## Dependence of the volume per atom of La2Mn2Se2O3 (I4/mmm) on strain along [100] under uniaxial stress

For La2Mn2Se2O3 (I4/mmm), the strain along [100] under uniaxial stress is sought at which the volume per atom comes to 16.955 Å³, with a tolerance of 0.008 Å³. The runs are PBEsol calculations performed in the unnamed code. Calculations can be carried out only at -3, -2, -1 and 0 %.

A first calculation at 0 % gives 17.112 Å³. The current value is too high. It is known that stretching a crystal usually gives it more volume. The search therefore moves to -1 %, which yields 17.064 Å³. A straight line through the last two runs reaches the target at about -3.3 %. The nearest available setting, -3 %, gives 16.958 Å³. Since this is within the tolerance, the search terminates here, having required three runs.